Finding the biaxial strain in the (0001) plane that gives Al3InO6 (R3) the wanted electronic permittivity

We want to find the biaxial strain in the (0001) plane that brings the electronic permittivity of Al3InO6 (R3) to 3.672, within 0.007. The electronic permittivity is calculated with PBEsol, using VASP 6.6.1. Runs are possible at -2, -1, 0, +1 and +2 % and at no other setting.

At 0 %, the first calculation gives 3.701. The result is too high. To see which way to move, a second run is made at +1 %, giving 3.738. From the last two runs, a linear estimate places the target near -0.8 %. The run at -1 %, the nearest available setting, gives 3.669. This meets the tolerance, and no further runs are needed.